We want the biaxial strain in the (010) plane at which ZrWO5 (Pmn2_1) has a volume per atom of 14.300 Å³, give or take 0.030 Å³. The runs below use PET-OMAD-S in UPET 0.3.1. Only the following settings are available for the runs: 0, +1.2, +2.4 and +3.6 %.

Starting at +3.6 %, the run gives 14.983 Å³.

The value so far is too high. Since stretching a crystal usually gives it more volume, the next setting to try is +2.4 %, and that gives 14.787 Å³.

A straight line through the last two runs reaches the target at about -0.6 %. The nearest available setting is 0 %, which gives 14.299 Å³.

That is within the tolerance, so the search stops here.